Calculations with PBEsol in the unnamed code are used to find, among 10 crystals that contain bromine, a crystal whose density equals 4.59 g/cm³ to within 0.07 g/cm³. Only one candidate is calculated at a time.

For all candidates, the mean atomic mass is available beforehand. The values are listed below.

| candidate | mean atomic mass (u) |
|---|---|
| Na6CdBr8 (Fm-3m) | 59.31 |
| Au5BrCl4 (I4/mmm) | 120.66 |
| Cs2YCuBr6 (Fm-3m) | 89.77 |
| CsRbBrCl (P4mm) | 83.43 |
| Sn4P4I3Br (Cm) | 88.28 |
| CsBr (CsCl type) | 106.41 |
| K4I2BrCl (I4/mmm) | 65.69 |
| Cs2YAgBr6 (Fm-3m) | 94.20 |
| Cs2GePbI2Br4 (I4/mmm) | 111.91 |
| Li4Br3Cl (Pm-3m) | 37.87 |

In earlier results for crystals that contain bromine, the mean atomic mass and the density mostly increase together. This relation, limited to crystals that contain bromine, served as a guide in the search. The search is started with Cs2GePbI2Br4, which gives 4.77 g/cm³. Since the value is too high, the search moves to a lower mean atomic mass. For CsBr, with 106.41 u, 4.63 g/cm³ is obtained. This is within the tolerance of the target, 4.59 g/cm³, and this crystal is therefore identified as the one sought. The search ended after two runs.